Question: what biaxial strain in the (001) plane gives CuBSe2 (I-42d) a density of 6.06 g/cm³, within 0.01 g/cm³? The runs below use PBEsol as implemented in GPAW 26.7.0. Available settings: -4.5, -3, -1.5 and 0 %. Calculations at other settings are not possible.

Run one, at -1.5 %: 5.88 g/cm³. My current result is too low, and stretching a crystal usually lowers its density. I therefore chose -3 % and obtained 5.97 g/cm³. Drawing a straight line through the last two results puts the target near -4.5 %. At -4.5 %, the nearest setting, I obtain 6.06 g/cm³. The value is close enough to 6.06 g/cm³, so I end the search after three runs.

All runs from this brief appear below in the order in which they were made.

```json
[
  {"strain (%)": -1.5, "density (g/cm³)": 5.88},
  {"strain (%)": -3, "density (g/cm³)": 5.97},
  {"strain (%)": -4.5, "density (g/cm³)": 6.06}
]
```